For ZrMnO3 (R-3), we look for the strain along [1-100] under uniaxial stress that gives a transverse strain of 0.272 %, to within 0.060 %. Each run is a PET-OMat-S calculation in UPET 0.3.1. Only the settings -1.6, -0.8, +0.8 and +1.6 % are open to calculation, and no values in between can be tried.

At +0.8 %, the starting point, the result is −0.291 %.

So far the value is too low. Physics gives a clear hint here: a crystal that is stretched in one direction usually shrinks across it. Following that hint, we move to −1.6 % and obtain 0.590 %.

A linear estimate from the last two runs puts the target near −0.73 %. The nearest setting we can use is −0.8 %, and it gives 0.293 %.

The search is finished, since this value is close enough to 0.272 %. It took three runs.